I searched 8 point defects in crystals that contain gallium for one with a defect formation energy of 3.099 eV, allowing 0.300 eV either way. The defect formation energy of each candidate came from a separate PBE calculation in VASP 6.6.1.

From earlier calculations, the outward shift of the neighbours of each candidate is already known:

| candidate | crystal structure | defect | mean outward shift of neighbours (Å) |
|---|---|---|---|
| HfGa2Ag | P4/mmm | Hf-on-Ag antisite, cell of 32 atoms | 0.034 |
| Al3GaO6 | R3 | Ga-on-Al antisite (site 1 of 3), cell of 40 atoms | 0.058 |
| Ga4AsPN2 | P3m1 | N vacancy (site 2 of 2), cell of 31 atoms | −0.092 |
| YSc4GaN6 | P2/m | Sc vacancy (site 2 of 2), cell of 23 atoms | 0.113 |
| GaAl3As4 | P2/m | Al-on-As antisite (next to 5 Al and 1 Ga), cell of 32 atoms | 0.144 |
| YAl3Ga2N6 | Cm | Ga-on-Al antisite (site 1 of 3), cell of 36 atoms | 0.053 |
| YSc2GaN4 | R3m | Y vacancy, cell of 31 atoms | 0.120 |
| Al2Ga2PN3 | Cm | N-on-P antisite, cell of 32 atoms | −0.251 |

The choice is guided by earlier results for point defects in crystals that contain gallium: in those, a larger outward shift of the neighbours mostly came with a higher defect formation energy. I started with the Sc vacancy in YSc4GaN6, which gives 9.409 eV. The value is too high. Going to a smaller outward shift of the neighbours leads to the N vacancy in Ga4AsPN2 at −0.092 Å, which gives 1.455 eV. The result is below the target. I therefore moved to a crystal with a larger outward shift of the neighbours, namely the Hf-on-Ag antisite in HfGa2Ag (0.034 Å), which gives 0.077 eV. The result for the Hf-on-Ag antisite in HfGa2Ag moved away from the target, against the rule of thumb, so the outward shift of the neighbours is not all that counts. The search goes on. Since the value falls short, the next candidate is the Ga-on-Al antisite in Al3GaO6, whose outward shift of the neighbours of 0.058 Å is larger. The result is 3.111 eV. At 3.111 eV, the result for the Ga-on-Al antisite in Al3GaO6 is within the tolerance, and the search stops after four runs.